Using PBEsol+D3(BJ) in VASP, the minimum direct gap is calculated for candidates from a set of 10 crystals that contain aluminium, one after another, until one reaches 2.702 eV within 0.090 eV. The crystal structures were relaxed beforehand with a different method, PBE+D3(BJ).

Each candidate's mean atomic mass is known beforehand and appears in the following table.

| candidate | mean atomic mass (u) |
|---|---|
| AlGaIn2N4 (Pmm2) | 47.8 |
| AlAuSe2 (Pmn2_1) | 95.5 |
| AlB5N6 (P-62m) | 13.8 |
| AlOF (Pmmn) | 20.7 |
| AlGaB2N4 (Pmm2) | 21.8 |
| AlB3P2N2 (Pmm2) | 18.7 |
| AlInS3 (Cm) | 47.6 |
| AlB3N4 (Imm2) | 14.4 |
| Al4Se3S3 (P2/m) | 44.1 |
| Al2TeSe (R3m) | 65.1 |

For crystals that contain aluminium, earlier results show a general trend: where the mean atomic mass is higher, the minimum direct gap is mostly smaller. This trend guides the choice.

The calculation for AlB3P2N2, the first candidate, gives 1.139 eV. The result lies below the target, so the search turns to AlB5N6, whose mean atomic mass of 13.8 u is lower. Its calculated value is 2.749 eV. That result is within the tolerance, so this is the crystal that was sought.